## Search among films that contain magnesium for a specified ionisation energy

The question is which of 11 films that contain magnesium has an ionisation energy of 2.83 eV, within 0.10 eV. Candidates were calculated one after another with LDA using CP2K 2026.2.

Earlier calculations have provided the mean nearest-neighbour distance for each candidate. These values are given below.

```
candidate	crystal structure	film	mean nearest-neighbour distance (Å)
MgGe3SnO8(100)	–	10 Å, Sn at the surface	1.8887
MgF2(001)	rutile	7.7 Å	1.9141
CaMgZnO3(001)	–	9 Å, Ca at the surface	2.0959
MgTe(10-10)	NiAs type	14.5 Å	2.9272
MgZnO2(110)	P4/mmm	6.4 Å	2.1040
Mg3Zn2O5(010)	Immm	6.4 Å	2.0933
Mg2ZnSnO4(110)	–	8 Å, Sn at the surface	2.0941
MgZn2CdO4(010)	Amm2	7.9 Å	1.9016
Mg2ZnO3(001)	–	9 Å, Mg at the surface	2.0282
Mg2C(111)	antifluorite	15.7 Å	2.3329
MgSnO3(0001)	R-3	14.1 Å	1.9951
```

For films that contain magnesium, earlier results indicate that the ionisation energy is mostly lower where the mean nearest-neighbour distance is larger. This was taken into account when the candidates were chosen.

The calculation for MgZn2CdO4(010), taken first, gave 5.84 eV. The target having been exceeded, Mg2C(111) was chosen for its larger mean nearest-neighbour distance of 2.3329 Å. Its calculation gave 2.85 eV. Since the result corresponds to the target of 2.83 eV, this crystal was taken as the one sought.